Screening crystals of 5 elements for a target band gap

Which of 10 crystals of 5 elements reaches a band gap of 2.8 eV, within 0.2 eV? Candidates are calculated one after another with HSE06@PBE in GPAW. All structures had been relaxed with PBEsol before these calculations. The candidates, with their known mean atomic mass:

```
candidate      structure  mean atomic mass (u)
LiNbAlSbO6            Pm                 34.46
BaLiAgGeSe4          I-4                 80.08
KNaTaNbO6             R3                 43.19
HfSi2Ge2SnN8          P1                 43.62
MgZnCdHgS4            P3                 66.37
AlIn4SbAs5P           Cm                 84.47
Ge3Sn3Te3Se2S         Cm                 95.57
Al3GaIn2As3P3         Cm                 58.17
Cs2AgBiI5Br         I4mm                129.71
Cs4H4Se3SO16          P1                 37.88
```

For crystals of 5 elements, earlier results link a higher mean atomic mass to a smaller band gap in most cases. This trend guides which candidate comes next.

The search starts with MgZnCdHgS4: band gap is 2.1 eV. Al3GaIn2As3P3 follows, chosen for its lower mean atomic mass of 58.17 u. Result: 2.1 eV. The value is too low. HfSi2Ge2SnN8, whose mean atomic mass is lower at 43.62 u, gives 2.8 eV. That meets the target within the tolerance. This crystal is the one sought, and the search ends here.